The question was at which strain along [010] under uniaxial stress the density of Hf2TiSi4Ge (Pm) reaches 7.23 g/cm³, to within 0.01 g/cm³. I've tried to answer it with PBE calculations in VASP 6.6.1. The set-up only allows runs at -1.2, 0, +1.2 and +2.4 %, so I can't check any intermediate values.

The first run, at +2.4 %, gave 7.19 g/cm³. Because stretching a crystal usually lowers its density, a value that is too low tells you which side of the range to search. I therefore went to 0 % and got 7.25 g/cm³. Drawing a straight line through the last two results gives about +0.8 % for the target. The closest setting I could use was +1.2 %, and there the result was 7.22 g/cm³. This meets the target of 7.23 g/cm³. The answer is therefore +1.2 %, with 7.22 g/cm³, found in three runs.